Using PBE in the unnamed plane-wave code, we search for the pressure at which the shortest interatomic distance of KBr (rock salt) lies within 0.020 Å of 3.173 Å. In this exercise the calculations can be carried out only at the settings 0, 0.7, 3 and 7.5 GPa, so the answer must be chosen from among these values.

Starting at 0 GPa, we find 3.353 Å. At this stage the value is too high. It is known that pressure usually brings the atoms closer together, and so the setting 0.7 GPa should bring the value closer to the target. The run gives 3.300 Å. A linear estimate from the last two points puts the target at roughly 2.38 GPa, so the next run is at 3 GPa, the nearest setting we can use. It yields 3.185 Å. Since this is close enough to the target of 3.173 Å, no further runs are needed.

All of the runs described above appear in the following table, kept in their original order.

| pressure (GPa) | shortest distance (Å) |
|---|---|
| 0 | 3.353 |
| 0.7 | 3.300 |
| 3 | 3.185 |